Using Quantum ESPRESSO 7.5 with PBE, we search for the biaxial strain in the (0001) plane at which HfTi3CN3 (R3m) reaches a mean nearest-neighbour distance of 2.151 Å, within 0.002 Å. Calculations are available only at the following settings: -1, 0, +1 and +2 %.

At 0 %, the first calculation gives 2.161 Å. The value so far is too high. Since stretching a crystal usually moves its atoms apart, the next setting should lie on the side this indicates, so we try -1 %. It gives 2.150 Å. The result lies within the tolerance, so no further runs are needed. If we interpolate between the runs, exactly 2.151 Å corresponds to about -0.91 %.